The question was at which thickness of a film with (001) faces the mean nearest-neighbour distance of LaYO3 (C2/m) reaches 2.2704 Å, within 0.0006 Å. It was answered by calculations with r2SCAN in the unnamed code. No runs can be made at settings other than 5.7, 11.4, 17.2 and 22.9 Å.

The first run, at 22.9 Å, gave 2.2829 Å. Since the first run already used an extreme setting and its value came out too high, the search could only continue in one direction. The next run was made at 17.2 Å, which gave 2.2812 Å. The last step went the right way but not far enough, so 11.4 Å, further on, was run next. It gave 2.2787 Å. The step brought the value closer, but not close enough, so 5.7 Å was tried next, further in the same direction. It gave 2.2704 Å. The tolerance is met by this value, so the search was concluded.